**Matching a set formation energy within a group of crystals that contain silicon**

Task: find which of 10 crystals that contain silicon has a formation energy of −2.6112 eV/atom within 0.0900 eV/atom, calculating the formation energy with BLYP+D3(BJ) in SIESTA for one candidate at a time. Each candidate's mean nearest-neighbour distance, taken from earlier calculations, is listed below.

| candidate | mean nearest-neighbour distance (Å) |
|---|---|
| SiO2 (I4_1/amd) | 1.7776 |
| CuSiO3 (R3c) | 1.8270 |
| Mg2Si (antifluorite) | 2.7046 |
| ZnSiO3 (R3c) | 1.8373 |
| Sr2Si (antifluorite) | 3.2586 |
| SiO2 (P6_222) | 1.6297 |
| Ba2Si (antifluorite) | 3.4405 |
| SiO2 (C2) | 1.6402 |
| CdSiO3 (R-3c) | 1.9199 |
| Sr6SiGeO2 (Imm2) | 2.6518 |

Among crystals that contain silicon, a larger mean nearest-neighbour distance has mostly gone with a higher formation energy in earlier results, and the choice follows this.

The first candidate is SiO2 (P6_222), with a formation energy of −2.7300 eV/atom. Too low. Next is SiO2 (C2), whose mean nearest-neighbour distance is larger (1.6402 Å). Result: −2.6486 eV/atom. So this crystal is the one sought.